Selecting a crystal from crystals that contain cobalt by its density of states near the Fermi level

The aim is to find which of 14 crystals that contain cobalt has a density of states near the Fermi level of 0.709 states/eV per atom, within 0.040 states/eV per atom. The density of states near the Fermi level is calculated for one candidate at a time, with PBEsol in FLEUR. The geometries used here come from an earlier relaxation with PBE.

Each candidate's mean atomic mass is already available. The values are given below.

```
candidate    structure  mean atomic mass (u)
Fe2Co2NiPd      P4/mmm                    66
CoRuSi4         P4/mmm                    45
Co2PdRuGe2       P-6m2                    78
Mn2CoCuGe2       P-6m2                    63
CoNiSn2           Pmm2                    89
HfCo3P2         P6/mmm                    70
CoNiRu2           P3m1                    80
LaCo2P2         I4/mmm                    64
MnCoPdPt          P4mm                   104
CoAgSi2         Pmn2_1                    56
TiAlCo2         P4/mmm                    48
La2CoNi            R3m                    99
CoRh         CsCl type                    81
Co3Pd       Cu3Au type                    71
```

For crystals that contain cobalt, earlier results link mean atomic mass and density of states near the Fermi level. Those with a higher mean atomic mass mostly have a higher density of states near the Fermi level. This relation guides the choice.

The search starts with CoAgSi2, which gives 0.440 states/eV per atom. A result that is too low calls for a higher mean atomic mass. The candidate HfCo3P2 has 70 u. It yields 0.902 states/eV per atom. Line through the last two results: mean atomic mass ≈ 64 u. Nearest candidate left is LaCo2P2 at 64 u. It gives 0.731 states/eV per atom. The target was 0.709 states/eV per atom, and this result lies within the tolerance. This crystal is therefore the one that was sought.